## Memo: which of the crystals of space group P4mm meets the wanted density

I want to find which of the 10 crystals of space group P4mm reaches a density of 4.165 g/cm³, within 0.060 g/cm³. To answer this I calculate one candidate at a time with SevenNet-l3i5+D3(BJ) in SevenNet 0.13.0. The table below gives the known mean atomic mass of each candidate.

| candidate | mean atomic mass (u) |
|---|---|
| SrHfSe3 | 100.6 |
| SrZrO3 | 45.4 |
| Ba2TiSnO6 | 53.7 |
| SrTi2PbO6 | 48.7 |
| MgGeO3 | 29.0 |
| LuScBr2O2 | 68.6 |
| MgCd2Sn3O6 | 58.4 |
| Li2TaNbO6 | 38.4 |
| AgBiO2 | 87.2 |
| SrCaTiSnO6 | 39.0 |

Earlier results for crystals of space group P4mm show that those with a higher mean atomic mass mostly have a higher density. I used this to guide the choice.

I began with Ba2TiSnO6. Its density comes out as 6.483 g/cm³.

Above the target, so next comes MgGeO3, whose mean atomic mass is lower at 29.0 u. It gives 4.192 g/cm³.

That is within tolerance of the target, so this is the crystal the search was for.